On the biaxial strain in the (100) plane required for a chosen mean nearest-neighbour distance in Hf4NbN5 (I4/mmm)

At which biaxial strain in the (100) plane does the mean nearest-neighbour distance of Hf4NbN5 (I4/mmm) reach 2.243 Å, within 0.003 Å? Calculations with PBE in VASP are used to find out. Calculations are available only at -2.4, -1.2, 0, +1.2 and +2.4 %.

The first run, at 0 %, gives 2.236 Å. The current result is too low, and stretching a crystal usually moves its atoms apart. This points to +1.2 % as the next setting. The run there gives 2.244 Å. The search ends here, after two runs. The result is within the tolerance. By interpolation between the runs, the value of exactly 2.243 Å falls at about +1.05 %.